Target: Debye temperature of 626.85 K, within 20.00 K, among 16 crystals that contain germanium. Method PET-MAD-S 1.6+D3(BJ), program UPET, one candidate per run. Earlier calculations give the volume per atom of all candidates. They are collected in the following table.

<table>
<tr><th>candidate</th><th>structure</th><th>volume per atom (Å³)</th></tr>
<tr><td>Mg2GeSnN4</td><td>Pc</td><td>12.73</td></tr>
<tr><td>GeSn2N4</td><td>P2_1/m</td><td>15.13</td></tr>
<tr><td>MgGeN2</td><td>R-3m</td><td>9.23</td></tr>
<tr><td>Zn2GeSe2S2</td><td>P-42m</td><td>22.36</td></tr>
<tr><td>GeSnO4</td><td>P-42_1m</td><td>10.58</td></tr>
<tr><td>Zn2GeSe2S2</td><td>Fmm2</td><td>22.36</td></tr>
<tr><td>Si3Ge3N8</td><td>R3</td><td>10.28</td></tr>
<tr><td>HfSi2Ge3N8</td><td>C2</td><td>11.04</td></tr>
<tr><td>Zr2Zn4SiGeN8</td><td>P1</td><td>11.99</td></tr>
<tr><td>Hf3SiGe2N8</td><td>Pm</td><td>13.93</td></tr>
<tr><td>ZrPtGe</td><td>half-Heusler</td><td>19.34</td></tr>
<tr><td>BaScGeH</td><td>P-6m2</td><td>22.46</td></tr>
<tr><td>HfSi4GeN8</td><td>F-43m</td><td>9.22</td></tr>
<tr><td>ZnGeN2</td><td>R-3m</td><td>9.37</td></tr>
<tr><td>Ti2Pt2SiGe</td><td>P-4m2</td><td>16.92</td></tr>
<tr><td>SiGe5N8</td><td>F-43m</td><td>9.49</td></tr>
</table>

Among crystals that contain germanium, earlier results indicate that a larger volume per atom mostly goes with a lower Debye temperature. The choice of candidates was guided by this.

For Zr2Zn4SiGeN8, taken first, the Debye temperature is found to be 513.43 K.

Since the result is too low, ZnGeN2 follows, its volume per atom being smaller at 9.37 Å³. It gives 612.35 K.

This result meets the target of 626.85 K, so the crystal sought has been found, after two runs.